CrCuS2 (R3m): setting the mean nearest-neighbour distance with the biaxial strain in the (0001) plane

Using PBEsol in Quantum ESPRESSO, we look for the biaxial strain in the (0001) plane that brings the mean nearest-neighbour distance of CrCuS2 (R3m) to 2.270 Å, with a tolerance of 0.001 Å. The available settings are limited to 0, +1, +2 and +3 %.

We start at +1 % and get 2.262 Å. Our current value is too low, and stretching a crystal usually moves its atoms apart. The search therefore moves to +2 %, which gives 2.265 Å.

A linear estimate from the last two runs points to about +3.7 %. The nearest setting we can use is +3 %, and it gives 2.270 Å. That is within the tolerance, so the search ends here.